The question is at which biaxial strain in the (111) plane the density of WO3 (ReO3 type) reaches 6.947 g/cm³, within 0.010 g/cm³. Calculations with PBEsol in CP2K answer it. Runs are possible only at the following settings: 0, +1.2, +2.4 and +3.6 %.

At +3.6 %, the first run gives 6.888 g/cm³.

Status: the value is too low. Known relation: stretching a crystal usually lowers its density. Next setting: +2.4 %. Result: 6.951 g/cm³.

This matches the target of 6.947 g/cm³ closely enough. The search ends.